The goal is to find the biaxial strain in the (001) plane at which the volume per atom for TiSi2O6 (C222) comes to 15.259 Å³, within 0.020 Å³. I ran rigid-ion Morse calculations in LAMMPS at several settings. Keep in mind that runs are only possible at -2, -1, 0, +1 and +2 %, so the answer has to be one of those settings.

First run: 0 %, giving 15.515 Å³. The current value is too high, and stretching a crystal usually gives it more volume. That makes -1 % the sensible next step. It gave 15.396 Å³. From the last two runs, a linear estimate gives about -2.2 %. The next run is at -2 %, the closest setting available, and it gives 15.266 Å³. That sits within the tolerance of the target, so no further runs are needed. Total: three runs.